Which of these 13 crystals that contain oxygen has a refractive index of 2.74, to within 0.02? To find out, we calculate the refractive index for one candidate at a time, using r2SCAN+D3(BJ)-ATM in the unnamed plane-wave code. Before we begin, it helps to look at the minimum direct gap of each candidate. The values come from earlier calculations and are shown below.

```
candidate         structure  minimum direct gap (eV)
CO2                   I-42d                    8.971
MgCO3                  R-3c                    6.427
KTaO3      cubic perovskite                    3.275
ZnAlNO               Pmc2_1                    2.928
Hf2SiSnO8             I-4m2                    4.227
YAgO2                  R-3m                    3.519
YAuO2                  R-3m                    3.002
AlGaAu2O4              R-3m                    2.168
TiSiO4                I-4m2                    2.831
Sr2HfSiO6             Fm-3m                    4.928
Sr2NbAlO6             Fm-3m                    3.508
YCuO2                  R-3m                    2.951
TiSnO4                I-4m2                    3.149
```

When we choose among the candidates, a pattern from earlier results helps. In crystals that contain oxygen, those with a larger minimum direct gap mostly have a lower refractive index.

We begin the search with ZnAlNO. The result is 2.04. Too low. So the next pick has a smaller minimum direct gap. AlGaAu2O4, with 2.168 eV, gives 2.74. This falls within the tolerance, so the search is complete after two runs, and this crystal is our answer.